### Search over pressure for the lattice parameter a of VPbN2 (R-3m)

At which pressure does VPbN2 (R-3m) reach a lattice parameter a of 3.0045 Å, within 0.0030 Å? Runs with PET-OMat-S in UPET 0.3.1 answer this. Runs are possible only at 0, 4, 8 and 12 GPa.

The starting run, at 0 GPa, yields 3.0391 Å.

Current result: too high. Because pressure usually shortens the lattice parameters, 4 GPa is the setting to try next. The run gives 3.0212 Å.

Straight-line estimate: 7.7 GPa. Next run at 8 GPa, the nearest available, returns 3.0024 Å.

This is within tolerance of the target, so the search ends.